A worked search through films that contain chlorine for a given ionisation energy

The question is which of 15 films that contain chlorine has an ionisation energy of 6.3 eV, within 0.1 eV. It is answered by calculating the ionisation energy of the candidates one by one, with PBE in CP2K 2026.2. The crystal structures used here had been relaxed beforehand with a different method, PBEsol.

Before the search is started, the known values of band gap for the candidates are listed, taken from earlier calculations.

| candidate | crystal structure | film | band gap (eV) |
|---|---|---|---|
| Li2BrCl(11-20) | P3m1 | 4.0 Å | 5.54 |
| ZnCl2(100) | Pna2_1 | 12.8 Å | 3.21 |
| GaCl2(001) | Pnna | 4.7 Å | 4.13 |
| LiAgCl2(10-10) | R-3m | 4.3 Å | 1.53 |
| PbHCl(11-20) | P6_3/mmc | 7.8 Å | 0.96 |
| Na3Ag2Cl5(010) | Immm | 11.0 Å | 2.16 |
| LaCl3(0001) | P6_3/m | 10.8 Å | 4.31 |
| RbK5Cl6(010) | C2/m | 6.7 Å | 4.06 |
| BaHCl(100) | P4/nmm | 4.3 Å | 3.86 |
| Rb4HCl3(110) | P4/mmm | 12.9 Å | 3.11 |
| Li4BrCl3(010) | C2/m | 3.6 Å | 5.06 |
| NaLiCl2(110) | P4/mmm | 13.4 Å | 5.44 |
| CsRbCl2(10-10) | P-3m1 | 16.0 Å | 4.54 |
| Si3GeCl(010) | – | 13 Å, H-capped, Cl at the surface | 0.66 |
| Si2Ge2Cl(010) | – | 13 Å, H-capped, Cl at the surface | 0.37 |

In earlier results for films that contain chlorine, crystals with a larger band gap mostly showed a higher ionisation energy. Candidates are therefore picked with this trend in mind.

1. To begin with, the ionisation energy of Na3Ag2Cl5(010) is calculated. It is 5.2 eV.
2. This result is too low, so a crystal with a larger band gap is chosen next: RbK5Cl6(010), whose band gap is 4.06 eV. It gives 5.7 eV.
3. The result lies below the target. For this reason Li4BrCl3(010) is taken next, as its band gap is larger (5.06 eV). A value of 7.0 eV is obtained.
4. A linear estimate from the last two results gives a band gap of about 4.52 eV for the target. Among those left, CsRbCl2(10-10) is nearest with 4.54 eV. It gives 6.3 eV.

So the answer is CsRbCl2(10-10): its result of 6.3 eV meets the target.